This search targets a volume per atom of 21.529 Å³, within 0.080 Å³, for Si3Ge (P3m1). The variable is the biaxial strain in the (0001) plane, and PBE calculations in GPAW 26.7.0 supply each value. Only the settings -2.4, -1.2, 0, +1.2 and +2.4 % enter the calculations, so the answer must come from among them.

Starting at 0 %, we find 21.273 Å³. The current result is too low, and stretching a crystal usually gives it more volume. The next run therefore uses +2.4 % and yields 22.142 Å³.

A straight line through the last two runs reaches the target at about +0.7 %. The nearest available setting is +1.2 %, and it gives 21.691 Å³. Between the adjacent settings 0 % and +1.2 %, the result passes through 21.529 Å³, but neither setting comes within the tolerance. Of the two, +1.2 % lies closer, giving 21.691 Å³. Interpolating linearly, the target corresponds to roughly +0.7 %.